Finding the share of Se replaced by S at which InCuSe2 (I-42d) reached a chosen volume per atom

Using PBEsol in GPAW 26.7.0, we searched for the share of Se replaced by S at which the volume per atom of InCuSe2 (I-42d) came to 21.7 Å³, within 0.2 Å³. The only settings at which runs could be carried out were 0, 25, 50, 75 and 100 %.

The search began at 50 %, with a result of 22.4 Å³. The value was above the target. Since one run could not show the direction, a second run was made at 25 %, which gave 23.2 Å³. A straight line through the last two runs reached the target at about 72 %. The nearest available setting was 75 %, which gave 21.6 Å³. This met the target of 21.7 Å³ within the tolerance, so the search was complete.